Matching a set electronic permittivity within crystals of two elements

Using r2SCAN in the unnamed plane-wave code, the electronic permittivity is calculated candidate by candidate until one of the 11 crystals of two elements comes within 0.2 of 4.5. Listed below is the minimum direct gap of the candidates, as found in earlier calculations.

| candidate | structure | minimum direct gap (eV) |
|---|---|---|
| TiO2 | I4_1/amd | 2.865 |
| SiF3 | Fm-3m | 4.966 |
| HfO2 | rutile | 4.532 |
| SrO2 | I4/mmm | 3.483 |
| MgS | rock salt | 4.642 |
| Li2Te | antifluorite | 3.827 |
| BeO | wurtzite | 8.551 |
| GaP | zinc blende | 2.360 |
| TiO2 | Pbcn | 3.082 |
| TiO2 | Pbca | 2.736 |
| MgS | P3m1 | 4.136 |

For crystals of two elements, earlier results suggest that the electronic permittivity is mostly lower where the minimum direct gap is larger. Candidates are chosen with this in mind.

The search begins with SiF3, which gives 2.3. That is too low, so a crystal with a smaller minimum direct gap comes next: TiO2 (Pbcn), with 3.082 eV. It gives 6.7. Drawing a straight line through the last two points, the target lies near a minimum direct gap of 4.024 eV. The closest candidate left is MgS (P3m1), at 4.136 eV, with a result of 3.8. The last two results, joined by a straight line, point to a minimum direct gap near 3.882 eV. Next is Li2Te, whose minimum direct gap of 3.827 eV is the closest remaining. The result is 4.6. This crystal is the one that was looked for, found after four runs.